Finding the biaxial strain in the (001) plane that gives Ti2Mo2Si3Ge (Pm) a chosen in-plane stress

Our target is an in-plane stress of -0.93 GPa for Ti2Mo2Si3Ge (Pm), with a tolerance of 0.20 GPa. The setting we vary is the biaxial strain in the (001) plane, and each run uses PBEsol in VASP. In this workflow the setting can take the values -1, -0.5, +0.5 and +1 % and nothing in between.

The first run, at +1 %, gives 1.62 GPa. The next run uses +0.5 %. It was chosen because the value so far is too high and because more stretching needs more tensile stress. The result is 0.86 GPa.

Drawing a straight line through the last two results, we expect the target near -0.68 %. We run the closest available setting, -0.5 %, and get -0.97 GPa. Since this is close enough to -0.93 GPa, within the tolerance, no further runs are needed. The search took three runs in total.